Aim: find which of 12 crystals that contain barium reaches a formation energy of -1.725 eV/atom, give or take 0.080 eV/atom. Method PBEsol, program VASP, one crystal at a time. Table of mean nearest-neighbour distance for the candidates, taken from earlier calculations:

| candidate | structure | mean nearest-neighbour distance (Å) |
|---|---|---|
| BaSn3Pb2O9 | P4/mmm | 2.211 |
| Ba3Sr3Pb2S2 | P-4m2 | 3.115 |
| Ba2LuRuO6 | Fm-3m | 2.166 |
| Ba2Si3Ge | C222_1 | 2.684 |
| BaSnNCl | R3m | 2.702 |
| K3BaSe2Br | P4/mmm | 3.230 |
| BaPbO3 | cubic perovskite | 2.324 |
| Ba2NbSnSe6 | P4/mmm | 2.768 |
| Ba2TiTaO6 | Fm-3m | 2.186 |
| BaSrRhO4 | I4mm | 2.156 |
| BaLi3GaTe4 | P-43m | 2.796 |
| BaInAs | P6_3/mmc | 3.037 |

Among crystals that contain barium, a larger mean nearest-neighbour distance has mostly gone with a higher formation energy in earlier results, so I let the mean nearest-neighbour distance guide my choice.

I begin with BaInAs and get -0.618 eV/atom. Above target, so I go to Ba2Si3Ge, with a smaller mean nearest-neighbour distance of 2.684 Å, and get -0.423 eV/atom. Ba2Si3Ge does not follow the guide: its result is further off. So mean nearest-neighbour distance is not the only thing that matters, and I continue. Since the value is too high, I pick BaSrRhO4, whose mean nearest-neighbour distance is smaller at 2.156 Å. Result: -2.042 eV/atom. A straight line through the last two results puts the target at a mean nearest-neighbour distance of about 2.259 Å. Of the candidates left, BaSn3Pb2O9 is nearest (2.211 Å), and it gives -1.751 eV/atom. That is the one. I stop here.